Target: a strain normal to the plane of -1.2 % ± 0.1 % for Ti2CO (R-3m). Runs with PBEsol in VASP 6.6.1 vary the biaxial strain in the (11-20) plane until the target is met. Runs are possible only at -2, -1, +1 and +2 %.

A run at -1 % opens the search with 0.6 %. With the value too high, the search turns to +1 %, because a crystal that is stretched in a plane usually gets thinner across it. The run gives -0.6 %.

A straight line through the last two results puts the target at roughly +2.0 %. At +2 %, the nearest setting available, the value is -1.2 %. This meets the target of -1.2 % within the tolerance, and the search stops.

In order of execution, the runs are as follows.

| strain (%) | normal strain (%) |
|---|---|
| -1 | 0.6 |
| 1 | -0.6 |
| 2 | -1.2 |